The aim is to find the pressure that brings the lattice parameter a of ReMoS4 (R3m) to 3.23 Å, within a tolerance of 0.01 Å. The calculations are carried out with optB88-vdW in CP2K. The accessible settings are limited to 0, 1.5, 3 and 6 GPa, and the answer is therefore confined to these values.

The first run, at 0 GPa, gave 3.25 Å. It is known that pressure usually shortens the lattice parameters. As the present value is too high, the search moved to 3 GPa, which gave 3.20 Å.

A linear estimate from the last two results places the target near 1.2 GPa. The run at 1.5 GPa, the closest setting available, gave 3.22 Å. The result agrees with the target of 3.23 Å within the tolerance, so no further runs are needed. The search took three runs.

The table below records each of these runs in the sequence in which it was performed.

| pressure (GPa) | a (Å) |
|---|---|
| 0 | 3.25 |
| 3 | 3.20 |
| 1.5 | 3.22 |